## Screening crystals that contain magnesium by longitudinal speed of sound

Target: a longitudinal speed of sound of 4.998 km/s, within 0.100 km/s. Candidates: 9 crystals that contain magnesium. Method: LDA in GPAW 26.7.0, one candidate per run. For each candidate, the volume per atom from earlier calculations is as follows:

| candidate | structure | volume per atom (Å³) |
|---|---|---|
| MgZnGe2O6 | R3 | 9.6 |
| Mg3TeS2 | P3m1 | 24.9 |
| MgHgS2 | P3m1 | 23.3 |
| Mg3CdO4 | Pm-3m | 10.2 |
| MgNiP | half-Heusler | 13.8 |
| MgTe | wurtzite | 32.3 |
| Mg2CdS3 | I-4m2 | 22.4 |
| MgHg2Te3 | I-4m2 | 32.9 |
| CaMgSe2 | P4/mmm | 22.3 |

Earlier results for crystals that contain magnesium show that a larger volume per atom mostly goes with a lower longitudinal speed of sound. This guides the choice.

First calculated is MgNiP: 6.403 km/s.

A larger volume per atom should lower the result, so Mg2CdS3 (22.4 Å³) follows and gives 5.284 km/s.

Drawing a straight line through the two latest points gives a volume per atom near 24.6 Å³, so Mg3TeS2 (24.9 Å³) is next. It gives 4.971 km/s.

With this result, the crystal sought is found after three runs.